We looked for an ionisation energy of 4.2 eV, within 0.1 eV, among 10 films that contain lithium. One candidate at a time was calculated with r2SCAN in GPAW 26.7.0.

The following table reports, for each candidate, the band gap obtained in earlier calculations.

| candidate | crystal structure | film | band gap (eV) |
|---|---|---|---|
| Li3ICl2(110) | I4/mmm | 8.2 Å | 5.62 |
| NaLiSiH6(110) | F-43m | 10.0 Å | 2.28 |
| LiBr(001) | rock salt | 13.8 Å | 5.73 |
| Li2InSbSe4(100) | I-4m2 | 11.1 Å | 0.19 |
| LiCuS(11-20) | P6_3/mmc | 3.9 Å | 2.73 |
| LiGaSe2(110) | I-42d | 10.4 Å | 2.81 |
| Li2S(110) | antifluorite | 22.1 Å | 3.95 |
| LiBC(11-20) | P6_3/mmc | 5.5 Å | 1.07 |
| Li2Se(110) | antifluorite | 17.0 Å | 3.63 |
| CsLiS(11-20) | P6_3/mmc | 4.3 Å | 2.58 |

The search is guided by a trend seen in earlier results for films that contain lithium. In these, a larger band gap is mostly accompanied by a higher ionisation energy.

The first candidate was CsLiS(11-20), with an ionisation energy of 3.6 eV.

The last result fell short of the target. We therefore moved to a larger band gap and calculated Li2Se(110) (3.63 eV), obtaining 5.5 eV.

Drawing a straight line through the last two results gives a band gap of about 2.91 eV for the target. We chose LiGaSe2(110), at 2.81 eV, and obtained 6.3 eV.

LiGaSe2(110) did not follow the rule of thumb, since its result lay further from the target. The band gap is thus only a partial guide. To lower the result, the next candidate needed a smaller band gap. LiCuS(11-20), with 2.73 eV, gave 4.2 eV.

It is therefore the crystal that was looked for. The search required four runs.